We searched for the strain along [11-20] under uniaxial stress at which Hf3Cu4Ge2 (P-62m) had a density of 11.542 g/cm³, allowing a deviation of 0.008 g/cm³. All runs used LDA in GPAW 26.7.0. We restricted ourselves to 0, +1.2, +2.4 and +3.6 %, because no calculations could be carried out at any other setting.

We started at 0 % and got 11.703 g/cm³.

At this point the value was too high. We knew that stretching a crystal usually lowers its density, so we chose +2.4 % as the next setting, on the side that this pointed to. It gave 11.597 g/cm³.

A straight line through the last two runs reached the target at about +3.6 %. The nearest setting available was +3.6 %, which gave 11.546 g/cm³.

This met the target of 11.542 g/cm³ within the tolerance, so we stopped.